The target is an ionisation energy of 6.4 eV, with a tolerance of 0.1 eV, among 17 films with (11-20) faces. Each candidate is calculated separately with HSE06+D3(BJ) in VASP. Before these calculations, the structures had been relaxed with PBE. For each candidate, the band gap from earlier calculations is as follows.

```
candidate          crystal structure    film  band gap (eV)
Al2GaAsP2(11-20)                P3m1   7.9 Å          1.938
AlGaBiSb(11-20)                  R3m   9.0 Å          1.090
Al3SbAsP(11-20)                 P3m1   8.2 Å          1.552
Sr2AgAuBi2(11-20)              P-6m2   9.8 Å          0.657
GaAgSbCl(11-20)                  R3m   6.5 Å          1.797
InN(11-20)                  wurtzite   7.1 Å          1.281
CdHgSeS(11-20)                  P3m1   8.6 Å          2.008
ZnCd2S3(11-20)                  P3m1   4.1 Å          3.305
In2SbAs(11-20)                   R3m   9.1 Å          1.215
GaInAs2(11-20)                  P3m1   8.4 Å          1.748
MgZnO2(11-20)                   P3m1   9.9 Å          3.669
Ga2SiTe(11-20)                  P3m1   4.1 Å          2.002
Cd2SeS(11-20)                   P3m1   8.6 Å          2.616
LiCl(11-20)                 wurtzite   7.9 Å          7.149
AlInS3(11-20)                    R3c  12.7 Å          2.451
AlGa2SbAs2(11-20)               P3m1   8.3 Å          1.539
Al4AsP3(11-20)                   R3m   3.9 Å          2.955
```

Among films with (11-20) faces, a larger band gap has mostly gone with a higher ionisation energy in earlier results, so the next candidate is chosen accordingly. Starting with Sr2AgAuBi2(11-20), the calculated ionisation energy is 4.1 eV. Too low. The next candidate is ZnCd2S3(11-20), whose band gap is larger at 3.305 eV, and it gives 6.7 eV. A straight line through the last two results puts the target at a band gap of about 2.999 eV. Of the remaining candidates, Al4AsP3(11-20) comes closest with 2.955 eV, and it gives 6.4 eV. That is within the tolerance, so this crystal is the one being looked for.